## Matching a wanted lattice parameter a within crystals with the Heusler structure

Which of 16 crystals with the Heusler structure has a lattice parameter a of 5.8197 Å, within 0.0500 Å? The lattice parameter a is calculated with PBEsol in GPAW 26.7.0, one candidate at a time. The known mean atomic mass of the candidates is as follows.

```
candidate,mean atomic mass (u)
Co2PtGe,96.39
YCdAg2,104.26
SrTlHg2,173.30
Ta2GaMo,131.89
Ru2ReSi,104.11
InFeCo2,72.13
GaFe2Au,94.60
LiY2Ru,71.46
TiAlRu2,69.25
MnNi2Sb,73.52
MnCo2Sb,73.64
MnNi2Ge,61.24
Fe2CoRh,68.38
NbMn2Al,57.44
FeCo2Si,50.45
Al2PtIr,110.32
```

Earlier results for crystals with the Heusler structure show that those with a higher mean atomic mass mostly have a larger lattice parameter a. This guides the choice of candidate. MnNi2Sb is calculated first. It gives 5.9649 Å. Since the result is too high, Fe2CoRh comes next. Its mean atomic mass of 68.38 u is lower. The calculation gives 5.7987 Å. Fe2CoRh gives 5.7987 Å, which meets the target of 5.8197 Å.